The search covers 9 crystals that contain germanium, looking for a Debye temperature of 462.31 K within 20.00 K. I calculated the Debye temperature for one candidate at a time, with LDA in SIESTA.

Previous calculations provide the volume per atom of all candidates, as follows:

<table>
<tr><th>candidate</th><th>structure</th><th>volume per atom (Å³)</th></tr>
<tr><td>ScNbSiGeO8</td><td>I-4m2</td><td>10.58</td></tr>
<tr><td>CdCuAgGeTe4</td><td>I-4</td><td>29.28</td></tr>
<tr><td>ZrGeO4</td><td>Cmmm</td><td>11.02</td></tr>
<tr><td>GeSnO4</td><td>Cmmm</td><td>10.78</td></tr>
<tr><td>MgGeN2</td><td>P3m1</td><td>11.90</td></tr>
<tr><td>TaNbGe2</td><td>P4/mmm</td><td>17.35</td></tr>
<tr><td>HfTaGe2</td><td>P4/mmm</td><td>17.98</td></tr>
<tr><td>NaGe2</td><td>CdI2 type</td><td>22.43</td></tr>
<tr><td>GeSnPb2</td><td>P-4m2</td><td>34.34</td></tr>
</table>

Earlier results for crystals that contain germanium show that those with a larger volume per atom mostly have a lower Debye temperature. That gives a sensible way to choose which candidate to try. Starting with CdCuAgGeTe4, the calculated Debye temperature is 180.04 K. This is less than the target, which points toward a smaller volume per atom. TaNbGe2, with 17.35 Å³, gives 328.57 K. That is too low, so the next candidate should have a smaller volume per atom: ZrGeO4, with a volume per atom of 11.02 Å³. It gives 642.26 K. The last two results, joined by a straight line, reach the target at a volume per atom near 14.65 Å³. MgGeN2 is the nearest remaining candidate, at 11.90 Å³, and comes out at 586.32 K. So the search ends here with no hit. It is worth seeing how that conclusion is reached. The results and the guiding rule together say the wanted crystal should have a volume per atom between 11.90 Å³ and 17.35 Å³, and when I checked the candidates we had not run yet, none of them fell between those values. The closest result was MgGeN2's, at 586.32 K.